### Adjusting the biaxial strain in its plane to obtain a target electron affinity for GaInSe2 (single layer)

Calculations with PBEsol in GPAW were used to establish the biaxial strain in its plane at which GaInSe2 (single layer) attained an electron affinity of 4.224 eV, with a tolerance of 0.030 eV. The grid of settings comprised 0, +1, +2 and +3 % only.

At 0 %, the initial calculation yielded 4.133 eV.

The starting run was made at the end of the available range, and its value was too low. Only settings on one side were left, and +2 % was tried next. It gave 4.432 eV.

A linear estimate from the last two runs placed the target near +0.6 %, so the next run was made at +1 %, the closest available setting. It gave 4.283 eV.

Between 0 % and +1 %, two adjacent settings, the results enclosed the target of 4.224 eV, but neither came within the tolerance. The closer of the two was +1 %, which gave 4.283 eV. By linear interpolation, the target would be reached at about +0.6 %.

The table below lists the complete set of runs, ordered as they were carried out.

| strain (%) | electron affinity (eV) |
|---|---|
| 0 | 4.133 |
| 2 | 4.432 |
| 1 | 4.283 |